In this exercise, the strain along [010] under uniaxial stress is varied until the transverse strain of ZrHf3N4 (C2/m) equals -0.880 % within 0.090 %. The values are calculated with PET-OMat-S using UPET. Calculations are available only at the following settings: -3, -1.5, +1.5 and +3 %.

The calculation at -3 %, our starting point, gives 0.872 %. We know from physics that a crystal that is stretched in one direction usually shrinks across it. With the present value too high, the appropriate next setting is +1.5 %, and the calculation there gives -0.445 %. Drawing a straight line through the two most recent points, we expect the target at roughly +3.0 %. The closest setting we can use is +3 %. It gives -0.852 %. This value is close enough to -0.880 %, and the search is complete after three runs.